The aim here is to find the strain along [0001] under uniaxial stress at which the transverse strain of Hf3NbFe8 (P3m1) equals -0.46 % to within 0.05 %. The calculations use SevenNet-l3i5 as implemented in SevenNet 0.13.0. Calculations are available only at -1.6, -0.8, +0.8 and +1.6 %.

The search starts at -0.8 %, where the result is 0.26 %. It is known that a crystal that is stretched in one direction usually shrinks across it. Given a result that is too high, the search continued with +1.6 %, which gave -0.49 %. This satisfies the tolerance around the target -0.46 %, and the search concludes after two runs. By interpolation between the runs, the setting for exactly -0.46 % is about +1.504 %.